Goal: find, among 10 crystals that contain zirconium, a crystal whose mean nearest-neighbour distance is 2.170 Å within 0.030 Å. Calculations use PBEsol in Quantum ESPRESSO 7.5, one candidate at a time. For guidance, the table gives the known mean atomic mass of every candidate.

```
candidate,structure,mean atomic mass (u)
ZrGeC2,R3m,47
BaSrZrTiO6,Pmm2,46
ZrMoCN,P4/mmm,53
ZrNbSi4,F222,49
ZrRu,CsCl type,96
Zr5HfC3N3,Cm,59
Ba3Zr2Nb2O12,R-3m,51
KSrZrNbO6,P4_2/mmc,41
ZrPtGe,half-Heusler,120
ZrPd,CsCl type,99
```

Guiding the choice: in earlier results for crystals that contain zirconium, those with a higher mean atomic mass mostly had a larger mean nearest-neighbour distance.

Starting with ZrPd, the result is 2.865 Å. Too high. Next is KSrZrNbO6, which has a lower mean atomic mass (41 u), giving 2.168 Å. This is the crystal we were looking for, so the search stops here.